I wanted the strain along [11-20] under uniaxial stress at which Li2F (CdI2 type) has a uniaxial stress of 0.720 GPa, to within 0.090 GPa. To find it, I ran PBE in CP2K 2026.2. I have -1.6, -0.8, +0.8 and +1.6 % to choose from when setting up runs, and nothing in between.

The first run, at +1.6 %, gives 0.988 GPa.

The result so far is too high. Since more stretching needs more tensile stress, I moved to +0.8 %, which gives 0.514 GPa.

I stopped here without a setting that works. The neighbours +0.8 % and +1.6 % give results on either side of 0.720 GPa, and neither falls within the tolerance. +0.8 % comes closest with 0.514 GPa. Interpolating linearly between them gives about +1.15 %.